This report tracks a search among 12 crystals that contain phosphorus for a mean nearest-neighbour distance of 2.8380 Å within 0.0200 Å, using r2SCAN in the unnamed code, one candidate per run.

The mean atomic mass of each candidate is already known:

<table>
<tr><th>candidate</th><th>mean atomic mass (u)</th></tr>
<tr><td>Al5InP6 (P3m1)</td><td>36.3</td></tr>
<tr><td>CrWPO (P4/nmm)</td><td>70.7</td></tr>
<tr><td>TaSbP4O10 (Pc)</td><td>36.7</td></tr>
<tr><td>Nb2AsP (Imm2)</td><td>72.9</td></tr>
<tr><td>Cu2AgPSe4 (I-42m)</td><td>72.7</td></tr>
<tr><td>Mo2P3F3 (Cmmm)</td><td>42.7</td></tr>
<tr><td>GaIn5AsP5 (Pmm2)</td><td>72.8</td></tr>
<tr><td>Cs2AgPBr6 (P4/mmm)</td><td>88.4</td></tr>
<tr><td>AlIn3AsP3 (Cm)</td><td>67.4</td></tr>
<tr><td>BSbP2 (P3m1)</td><td>48.6</td></tr>
<tr><td>WP2 (Pa-3)</td><td>81.9</td></tr>
<tr><td>In2AsP (R3m)</td><td>83.9</td></tr>
</table>

Earlier results show that for crystals that contain phosphorus the mean atomic mass and the mean nearest-neighbour distance mostly rise together: a higher mean atomic mass, a larger mean nearest-neighbour distance. The choice follows this rule. The first calculation, for BSbP2, gives 2.1655 Å. Below target. The next candidate, Cs2AgPBr6, has a higher mean atomic mass of 88.4 u and gives 2.8513 Å. With the target, 2.8380 Å, met, this is the crystal sought. The search ends after two runs.